**Elastic constant C12 screening of crystals of space group Fm-3m against a target value**

Which of 13 crystals of space group Fm-3m has an elastic constant C12 of 159 GPa, within 6 GPa? To answer this, candidates are calculated one after another using PBE in GPAW.

The volume per atom of each candidate is known from earlier calculations and is listed below.

| candidate | volume per atom (Å³) |
|---|---|
| Rb2KScH6 | 19.3 |
| Sr2HfGeO6 | 12.8 |
| Cs2TeI6 | 49.0 |
| CaNb2O6 | 13.7 |
| Sr2MgWO6 | 12.8 |
| Cs2SnCl6 | 34.1 |
| Cs2SnI6 | 48.5 |
| Li3Bi | 19.0 |
| Cs2SnBr6 | 39.5 |
| Fe3Si | 11.1 |
| GaFe3 | 12.1 |
| Li6NiCl8 | 18.1 |
| Cs2ReCl6 | 32.7 |

For crystals of space group Fm-3m, previous results indicate that the elastic constant C12 is mostly lower where the volume per atom is larger, and the search makes use of this.

First to be calculated is Cs2SnI6, with an elastic constant C12 of 5 GPa.

This is too low, so a crystal with a smaller volume per atom comes next: CaNb2O6, whose volume per atom is 13.7 Å³. It gives 75 GPa.

The value falls short of the target, so the next candidate should have a smaller volume per atom. Fe3Si, at 11.1 Å³, gives 184 GPa.

A straight line through the two most recent results gives an estimated volume per atom of 11.7 Å³ for the target. GaFe3, whose volume per atom of 12.1 Å³ is the nearest available, gives 157 GPa.

The result is within tolerance of the target, which identifies this as the crystal sought.